# Finding the pressure that gives KNaFeF4 (I4mm) the lattice parameter c we want

We now use UPET and PET-OMat-S to find out at what pressure the lattice parameter c of KNaFeF4 (I4mm) comes to 11.8641 Å, allowing a tolerance of 0.0300 Å. Each calculation has to use one of the settings listed here: 0, 3, 6, 9 and 12 GPa.

The first run, at 0 GPa, gives 12.4407 Å. So far the value is too high. Since pressure usually shortens the lattice parameters, the next setting to try is 3 GPa, which gives 12.2487 Å. Using a linear estimate based on the last two runs, the target should lie at about 9.0 GPa. We try 9 GPa, the nearest available setting, which gives 11.9662 Å. The last two runs define a straight line, which crosses the target near 11.2 GPa. The closest setting on offer is 12 GPa. It gives 11.8482 Å. That is close enough to the target of 11.8641 Å, and we can stop.

Here, in order, is the full list of runs that we have just worked through.

| pressure (GPa) | c (Å) |
|---|---|
| 0 | 12.4407 |
| 3 | 12.2487 |
| 9 | 11.9662 |
| 12 | 11.8482 |